## Tuning the volume per atom of YCu (CsCl type) by share of Cu replaced by Au

The question is at which share of Cu replaced by Au the volume per atom of YCu (CsCl type) reaches 21.367 Å³, within 0.200 Å³. Calculations with PBEsol in VASP answer it. Runs are available only at 0, 33.3, 66.7 and 100 %.

The search starts at 66.7 %. The result is 21.704 Å³.
This is above the target. A second run at 100 % is needed to see the trend. It gives 22.322 Å³.
A linear estimate from the last two runs puts the target near 49 %. The closest setting is 33.3 %, which gives 20.945 Å³.
The settings 33.3 % and 66.7 % are neighbours. The target of 21.367 Å³ lies between their results. Neither result is within the tolerance. The closer one is 66.7 %, with 21.704 Å³. A straight line between the two results reaches the target at about 52 %.

Each run described above appears in the table below. The order is the order of computation.

| share replaced (%) | volume per atom (Å³) |
|---|---|
| 66.7 | 21.704 |
| 100 | 22.322 |
| 33.3 | 20.945 |